Using MACE-MPA-0 in MACE 0.3.16, the biaxial strain in the (001) plane was adjusted from run to run to bring the volume per atom of TaNb2WC4 (Pmm2) to 11.9 Å³, within 0.1 Å³. The available settings are limited to 0, +1.5, +3 and +4.5 %.

A first calculation at 0 % returns 11.3 Å³. The value so far is too low. Since stretching a crystal usually gives it more volume, the next run used +3 %, which gave 11.7 Å³. On a straight-line estimate the target falls at about +4.5 %, so the next run is at the nearest setting, +4.5 %. It gives 11.9 Å³. The result falls within the tolerance, which completes the search.